At which pressure does the mean nearest-neighbour distance of LaFeO3 (cubic perovskite) come to 2.059 Å, within 0.001 Å? This is answered with calculations using PBEsol in VASP. At settings other than 0, 1.5, 3 and 6 GPa, no runs could be done.

The search begins at 0 GPa, and the result there is 2.061 Å.

Up to this point the value was too high. It is known that pressure usually brings the atoms closer together, so the search moved to 1.5 GPa and obtained 2.056 Å. Settings 0 GPa and 1.5 GPa are neighbours, and their results bracket 2.059 Å. Since neither result falls within the tolerance, no setting was found. The closest result, 2.061 Å, belongs to 0 GPa. A linear estimate places the target at about 0.6 GPa.